# K4NaCl5 (R-3m): finding the biaxial strain in the (0001) plane that gives the wanted band gap

Here we look for a biaxial strain in the (0001) plane that brings the band gap of K4NaCl5 (R-3m) to 4.84 eV. The tolerance is 0.01 eV. The runs use PBE in SIESTA. Only a fixed set of settings can be run: -1.2, 0, +1.2 and +2.4 %.

Our first setting is 0 %. It gives 4.99 eV.

This is above the target. One point alone shows no direction, so we add a run at -1.2 %. It gives 5.06 eV.

From the last two runs, a linear estimate puts the target at about +2.6 %. We take +2.4 %, the closest available. It gives 4.83 eV.

The search ends here, after three runs, since this result meets the target within the tolerance.